We sought, among 15 crystals of space group Pmmn, a crystal with a density of 3.7 g/cm³, within 0.3 g/cm³. The density was calculated for one candidate at a time with SevenNet-l3i5 in SevenNet 0.13.0. Known values of mean atomic mass for the candidates are collected in the table below.

```
candidate  mean atomic mass (u)
Y4AlInN6                     48
Ta3AgO8                      65
TaNbC2                       74
Nb2O5                        38
ScBN2                        21
HfNbC2                       74
KTa3O8                       59
Zr2CN                        52
Ni3Sn                        74
Ni3Ru                        69
Ag3Sn                       111
Pb2SeS                      131
Ta3CuO8                      61
NiPt                        127
Mg2Hg2OF6                    53
```

Among crystals of space group Pmmn, a higher mean atomic mass has in earlier results mostly gone with a higher density. The selection of candidates was guided accordingly.

The calculation for Ta3AgO8, the first candidate, gives 7.4 g/cm³.

This is too high, so a crystal with a lower mean atomic mass was chosen next: ScBN2, with a mean atomic mass of 21 u. It gives 3.5 g/cm³.

This crystal is therefore the one sought, and the search ends here.